This entry tracks the search for the biaxial strain in the (0001) plane that brings the density of MgZnGe2O6 (R3) to 5.17 g/cm³, within 0.02 g/cm³, using SevenNet-0 calculations in SevenNet. The available runs cover 0, +1.5, +3 and +4.5 %, and nothing in between or beyond.

We start at 0 %, which gives 5.38 g/cm³. The value so far is too high. Since stretching a crystal usually lowers its density, the next setting to try is +1.5 %, which gives 5.27 g/cm³. A linear estimate from the last two runs points to about +2.9 %. We use +3 %, the closest setting available, and get 5.17 g/cm³. That result is within the tolerance, which ends the search.